To find the pressure that gives AlInAs2 (P-4m2) a minimum direct gap of 0.901 eV (within 0.040 eV), I ran a series of PBEsol calculations in SIESTA 5.4.2. For the structures themselves, a relaxation with r2SCAN was done first, and these calculations start from it. Runs can be set up at 0, 2, 4, 6 and 8 GPa, but not at any setting other than these.

The first calculation is at 0 GPa and yields 0.789 eV. The first run used a setting at one end of the range, and its value came out too low. That leaves only the settings on one side, so the next run uses 4 GPa. It gives 1.149 eV. Fitting a straight line to the last two runs gives roughly 1.2 GPa. Taking the nearest available setting, 2 GPa, the result is 0.978 eV. Between the neighbouring settings 0 GPa and 2 GPa the result passes through 0.901 eV, but neither run lands within tolerance, so no setting qualifies. The nearest is 2 GPa, giving 0.978 eV. A linear estimate between the two places the target near 1.2 GPa.